Looking for the right bulk modulus among crystals that contain phosphorus

Here we search for a bulk modulus of 65.5 GPa, within 0.4 GPa, among 12 crystals that contain phosphorus. Candidates are calculated one at a time with GFN1-xTB in tblite.

Earlier calculations give the mean nearest-neighbour distance of each candidate, listed in the table below.

```
candidate    structure  mean nearest-neighbour distance (Å)
Al2Ga3As4P          Cm                               2.4192
Ga3SbAs3P           Pm                               2.4748
Al2Ga5InP8          Cm                               2.4164
B4SbP3           P-43m                               2.0217
Al3As2P         Cmc2_1                               2.3832
Al2Ga4As3P3         Pm                               2.4248
Ga5InAs3P3        P3m1                               2.4461
Ga3InP4           P3m1                               2.4454
GaAlP2            P3m1                               2.4109
Al3AsP2         Cmc2_1                               2.3879
Al6AsP5             R3                               2.3969
GaIn5BiP5         Pmm2                               2.5914
```

For crystals that contain phosphorus, a larger mean nearest-neighbour distance mostly goes with a lower bulk modulus, according to earlier results. This helps us decide which candidate to try.

First we calculate Al2Ga5InP8 and obtain 70.6 GPa. We need a lower result, which points to a larger mean nearest-neighbour distance. Ga3InP4, with 2.4454 Å, gives 71.7 GPa. With Ga3InP4, the result moved the wrong way. The rule of thumb does not always hold, so other things besides the mean nearest-neighbour distance matter. The search continues. We need a lower result, which points to a larger mean nearest-neighbour distance. Ga3SbAs3P, with 2.4748 Å, gives 65.7 GPa. That is close enough to the target of 65.5 GPa, so the search ends with this crystal after three runs.